### Candidates among crystals of space group C2/m for a chosen bulk modulus

The search covers 12 crystals of space group C2/m, and ends when a candidate with a bulk modulus of 108.64 GPa, within 7.00 GPa, is found. Each SevenNet-0+D3(BJ) calculation is done in SevenNet.

Earlier calculations give the following formation energy for the candidates:

| candidate | formation energy (eV/atom) |
|---|---|
| Sc5GaN6 | −1.81 |
| ScInCu2O4 | −1.79 |
| PtSn2S6 | −0.49 |
| Sn2Se3S | −0.45 |
| ScInO3 | −2.60 |
| PtSnSe2S2 | −0.39 |
| ScGaO3 | −2.81 |
| MgZnCl4 | −1.65 |
| La2YCu3O6 | −2.35 |
| ZnSnO3 | −1.64 |
| Sc4AlN5 | −1.94 |
| ScAlO3 | −3.37 |

In earlier results for crystals of space group C2/m, those with a higher formation energy have mostly had a lower bulk modulus. This trend, which holds for crystals of space group C2/m, is used to guide the choice.

The first calculation, for MgZnCl4, gives a bulk modulus of 22.28 GPa. This is too low, so a crystal with a lower formation energy is tried next: ScGaO3, whose formation energy is −2.81 eV/atom. It gives 141.95 GPa. A straight line through the last two results puts the target at a formation energy of about −2.49 eV/atom. Of the candidates left, ScInO3 comes nearest (−2.60 eV/atom), and it gives 136.90 GPa. This is too high, so a crystal with a higher formation energy is tried next: La2YCu3O6, whose formation energy is −2.35 eV/atom. It gives 106.69 GPa. This is the crystal that matches 108.64 GPa, so the search finishes here.